Sought here is the strain along [100] under uniaxial stress at which SiC3 (Imm2) attains a volume per atom of 8.25 Å³, within 0.01 Å³, as calculated with PBEsol in VASP 6.6.1. Calculations can only be run at 0, +1, +2 and +3 %.

The first run, at +1 %, gives 8.12 Å³.

Because stretching a crystal usually gives it more volume, a value that is too low calls for a move toward +3 %. The run there gives 8.25 Å³.

The target of 8.25 Å³ is met within the tolerance, and no further runs are needed.